# Which biaxial strain in the (0001) plane puts the volume per atom of YAlN2 (P3m1) where we want it

At what biaxial strain in the (0001) plane does YAlN2 (P3m1) reach a volume per atom of 14.31 Å³, to within 0.03 Å³? Calculations with PBEsol in VASP can settle this. The choice is limited to -2, -1, 0, +1 and +2 %, so any answer has to be one of those.

A first calculation at −2 % comes out at 13.81 Å³. At this point the result is too low. The physics helps here: stretching a crystal usually gives it more volume. So 0 % is the sensible next step, and it returns 14.08 Å³. A straight line through the last two runs reaches the target at about +1.7 %. The nearest available setting is +2 %, which gives 14.31 Å³. That meets the target within the tolerance, and the search ends here.